Using PET-OMat-S in UPET 0.3.1, we search for the biaxial strain in the (0001) plane that gives TaNbCN (P3m1) a mean nearest-neighbour distance of 2.227 Å, within 0.001 Å. The settings available for the runs were -0.5, 0, +0.5 and +1 %, and no others.

The search begins at 0 %, with a result of 2.219 Å. The value so far is too low. Since stretching a crystal usually moves its atoms apart, the next setting should lie on the side that corrects this, so we try +0.5 %, which gives 2.223 Å. A straight line through the last two runs reaches the target at about +1.00 %. The nearest available setting is +1 %, which gives 2.227 Å. That is close enough to the target of 2.227 Å, and the search stops after three runs.

To keep track of them, the runs are listed here in the same order in which they were done.

| strain (%) | mean nearest-neighbour distance (Å) |
|---|---|
| 0 | 2.219 |
| 0.5 | 2.223 |
| 1 | 2.227 |